Runs with r2SCAN in VASP are used to find the biaxial strain in the (0001) plane at which Mg8TeSe3S4 (P3m1) reaches a mean nearest-neighbour distance of 2.5006 Å. A deviation of up to 0.0008 Å is accepted. Calculations are available only at 0, +0.75, +1.5 and +2.25 %.

Run 1 is at +0.75 % and gives 2.5056 Å. A result that is too high calls for a change of setting. The change is chosen because stretching a crystal usually moves its atoms apart. 0 % is taken next. It yields 2.5008 Å. This value is close enough to the target. The search is complete.